We want to find the thickness of a film with (100) faces at which FeCo (Cmmm) has a density of states near the Fermi level of 1.04 states/eV per atom, give or take 0.01 states/eV per atom. To find it, we run WC calculations in GPAW. The crystal structures had been relaxed beforehand with PBEsol. The available settings are limited to 4.2, 5.6, 6.9 and 8.3 Å.

We start at 6.9 Å and get 1.08 states/eV per atom. Too high so far. To see which way the value moves, we make a second run at 4.2 Å, which gives 1.32 states/eV per atom. Since the value moved away from the target, we go the other way to 8.3 Å, which gives 1.04 states/eV per atom. This is close enough to the target, and no further runs are needed.